# Matching a wanted maximum zone-centre phonon frequency without LO shift among crystals that contain calcium

We search 13 crystals that contain calcium for a maximum zone-centre phonon frequency without LO shift of 820 cm⁻¹, allowing a deviation of 30 cm⁻¹. The calculations, one candidate at a time, use PBEsol in VASP.

For every candidate the mean nearest-neighbour distance is known from earlier calculations, and the table below summarises these values.

\begin{tabular}{lrr}
\hline
candidate & structure & mean nearest-neighbour distance (Å) \\
\hline
CaPbF6 & Fm-3m & 2.0957 \\
CaCdC2O6 & R-3 & 1.5002 \\
SrCaHf2O6 & P4/mmm & 2.2077 \\
BaCa2AsP & P4mm & 2.8427 \\
SrCaSn2O6 & Amm2 & 2.1241 \\
Ca3Sb2 & P-3m1 & 3.1478 \\
Ca3TeC & Pm-3m & 2.6849 \\
Ca3WO6 & R-3 & 2.0404 \\
BaCaF4 & R-3m & 2.4114 \\
CaSc2TiO6 & Imm2 & 1.9607 \\
Ca2Nb2O7 & C2/m & 1.9350 \\
BaCaPb2O6 & P4/mmm & 2.2831 \\
NaCaSb & P4/nmm & 3.0890 \\
\hline
\end{tabular}

Among crystals that contain calcium, earlier results show that the maximum zone-centre phonon frequency without LO shift is mostly lower when the mean nearest-neighbour distance is larger, which gives us a sensible order in which to test the candidates.

The first candidate is Ca3Sb2, and the calculation gives 188 cm⁻¹.

That falls short of the target, so we move to SrCaHf2O6, which has a smaller mean nearest-neighbour distance of 2.2077 Å. The calculation gives 830 cm⁻¹.

That makes this crystal the one sought, and no further candidates need to be checked.